For ZnCdTe2 (P3m1), we search for the share of Zn replaced by Mg that gives a volume per atom of 33.840 Å³, with a tolerance of 0.100 Å³. The calculations use PBEsol in the unnamed plane-wave code. Runs can only be done at the following settings: 0, 33.3, 66.7 and 100 %.

The first setting is 33.3 %, which gives 31.886 Å³. The value is below the target, but from a single run we cannot tell the direction. A second run at 0 % gives 30.952 Å³.

Wrong direction. The next setting, 66.7 %, lies on the other side and gives 32.824 Å³. The direction was right but the step was too small. Going on to 100 %, we get 33.782 Å³. That is close enough to 33.840 Å³, and the search ends after four runs.